I want the volume per atom of TaNb5As2P4 (Imm2) to come to 16.15 Å³, within 0.01 Å³, and I search for the biaxial strain in the (001) plane that achieves this with PBEsol calculations in VASP. Keep in mind that the calculations cover just -0.5, 0, +0.5 and +1 %. Values in between were not computed.

I begin with 0 %, which yields 16.06 Å³. The value so far is too low. Since stretching a crystal usually gives it more volume, I know which side to search on, and I try +1 % next. It gives 16.23 Å³. Drawing a straight line through the last two results, I expect the target near +0.53 %. I run the closest available setting, +0.5 %, and get 16.15 Å³. This is within the tolerance of the target, so I stop here after three runs.

The following table gathers the runs described above, listed in the order I ran them.

| strain (%) | volume per atom (Å³) |
|---|---|
| 0 | 16.06 |
| 1 | 16.23 |
| 0.5 | 16.15 |